## A search among crystals that contain nitrogen for a given effective electron mass

The question here is which of 11 crystals that contain nitrogen has an effective electron mass of 0.247 mₑ, within 0.010 mₑ. The effective electron mass is calculated one candidate at a time with HSE06 in the unnamed code.

Previous calculations have established the minimum direct gap of each candidate. These values are collected here.

\begin{tabular}{lrr}
\hline
candidate & structure & minimum direct gap (eV) \\
\hline
ZnWN2 & P6\_3/mmc & 2.4 \\
SbNO & I2\_12\_12\_1 & 3.0 \\
Ga3In2N5 & R3m & 1.3 \\
MgWN2 & P6\_3/mmc & 2.4 \\
AsNO & I2\_12\_12\_1 & 4.7 \\
Al4GaN5 & R-3m & 5.7 \\
Y2Sc2InN5 & C2/m & 2.2 \\
Au3N & ReO3 type & 1.8 \\
Hf2CN4 & P-3m1 & 3.8 \\
Sc2Ga2InN5 & C2/m & 3.3 \\
MgZn3C4N8 & R-3m & 3.9 \\
\hline
\end{tabular}

For crystals that contain nitrogen, previous results indicate that the effective electron mass is mostly larger where the minimum direct gap is larger. This trend is used to choose candidates.

We start with Ga3In2N5, which gives 0.134 mₑ.

Since the value is too low, the next candidate is Y2Sc2InN5, with a larger minimum direct gap of 2.2 eV. Its result is 0.357 mₑ.

A straight line through the last two results places the target at a minimum direct gap of about 1.8 eV. The closest remaining candidate is Au3N (1.8 eV), which gives 0.343 mₑ.

Taken together, the results and the search rule indicate that the wanted crystal should have a minimum direct gap in the range from 1.3 eV to 1.8 eV. None of the untried candidates has a minimum direct gap in this range, so the search stops here. Of all crystals computed, Au3N came closest, with 0.343 mₑ.